Finding the biaxial strain in the (0001) plane that gives LaHg2 (P6/mmm) the wanted maximum zone-centre phonon frequency without LO shift

This memo describes a search for the biaxial strain in the (0001) plane at which LaHg2 (P6/mmm) has a maximum zone-centre phonon frequency without LO shift of 134.35 cm⁻¹, within 0.90 cm⁻¹. Each run is a calculation with r2SCAN in the unnamed code. Only the settings -3, -2, -1 and 0 % can be used for the calculations.

The first run, at 0 %, gives 115.69 cm⁻¹.

The starting setting sat at the edge of what is available, and the value it produced is too low. That leaves only settings on one side. Running -1 % next gives 121.29 cm⁻¹.

A straight line through the last two runs reaches the target at about -3.3 %. The nearest available setting is -3 %, which gives 134.36 cm⁻¹.

That result is close enough to 134.35 cm⁻¹, and the search stops.

All of the runs described above appear in the table below, listed in order of execution.

```
strain (%),"max. phonon at Γ, no LO shift (cm⁻¹)"
0,115.69
-1,121.29
-3,134.36
```